The question here is which pressure brings the lattice parameter a of ZnO (wurtzite) to 3.251 Å, within 0.003 Å. We answer it with PBE calculations in CP2K 2026.2. Runs are possible at 0, 2.5, 5 and 7.5 GPa, and at no other settings.

At 0 GPa, the first calculation comes out at 3.292 Å.

The value so far is too high. Since pressure usually shortens the lattice parameters, the next setting to try is 5 GPa, which gives 3.253 Å.

That is close enough, and the search ends.